### Tuning the mean nearest-neighbour distance of Si5Pb (P3m1) by strain along [0001] under uniaxial stress

Using GPAW with PBEsol, runs at several values of the strain along [0001] under uniaxial stress are made until the mean nearest-neighbour distance of Si5Pb (P3m1) is within 0.0020 Å of 2.3983 Å. Runs are available only at the following settings: -2.4, -1.2, 0, +1.2 and +2.4 %.

At 0 %, the starting point, the result is 2.3942 Å. So far the result is too low. It is known that stretching a crystal usually moves its atoms apart, which points the search toward +2.4 %. That run gives 2.4118 Å. The target lies between the results at 0 % and +2.4 %, so the next run is at +1.2 %, between the two. It gives 2.4036 Å. Between 0 % and +1.2 % there is no available setting, and neither of them comes within the tolerance of the target. The target, 2.3983 Å, still lies between their two results. The closer of the pair is 0 %, at 2.3942 Å, and a straight-line estimate places the target at about +0.5 %.